At what biaxial strain in the (0001) plane does the mean nearest-neighbour distance of SiSnC2 (R3m) come to 1.9618 Å, give or take 0.0010 Å? This search answers the question with PET-OMAD-S calculations run in UPET. Runs are available at 0, +0.8, +1.6 and +2.4 % and at no other settings.

The first run, at +1.6 %, gives 1.9639 Å. The value obtained so far is too high. Since stretching a crystal usually moves its atoms apart, the next run uses 0 %, which gives 1.9518 Å.

We next run at +0.8 %, which lies between 0 % and +1.6 %, since the target falls between their results. The outcome is 1.9580 Å. Since +0.8 % and +1.6 % are neighbours among the available settings and the target of 1.9618 Å lies between their results, there is nothing further to try. Neither result is within the tolerance. The nearer one belongs to +1.6 %, at 1.9639 Å. Interpolating linearly between them, the target would be met at roughly +1.32 %.